A target minimum direct gap sought within crystals of three elements

The aim is to identify, among 13 crystals of three elements, one whose minimum direct gap equals 5.507 eV within 0.200 eV. Each candidate is calculated separately in GPAW using HSE06@PBE. The structural parameters on which these values rest were obtained in an earlier relaxation with r2SCAN.

The values of the mean atomic mass, known beforehand for all candidates, are given in the table below.

```
candidate         mean atomic mass (u)
Ga2CdO4 (spinel)                  45.1
Hf3Si5C8 (P-4)                    48.2
Ba2GeO4 (I4/mmm)                  58.8
KClO3 (R3m)                       24.5
NaNbO3 (P4/mbm)                   32.8
TaTl3O4 (I-43m)                  107.3
Cs3SbBr6 (Fm-3m)                 100.0
CaWO4 (I4_1/a)                    48.0
KBaI3 (P4/mbm)                   111.4
Si2SnO6 (C2)                      30.1
Pb2SeS (R-3m)                    131.4
LuYO3 (P6_3/mmc)                  62.4
Al2BN3 (P6_3mc)                   17.8
```

Among crystals of three elements, earlier results indicate that a higher mean atomic mass mostly goes with a smaller minimum direct gap. The choice of candidates follows this trend.

For the first candidate, Al2BN3, the calculation yields 6.011 eV. With the value too high, KClO3 is chosen next for its higher mean atomic mass of 24.5 u. The calculation returns 6.704 eV. The result for KClO3 runs against the expected trend, moving away from the target. The mean atomic mass therefore offers only partial guidance, and the search continues. With the value too high, Hf3Si5C8 is chosen next for its higher mean atomic mass of 48.2 u. The calculation returns 1.301 eV. A straight line through the last two results puts the target at a mean atomic mass of about 29.8 u. Among the remaining candidates, Si2SnO6 comes nearest, with 30.1 u, and it gives 5.497 eV. This is close enough to the target of 5.507 eV, and the search concludes with this crystal after four runs.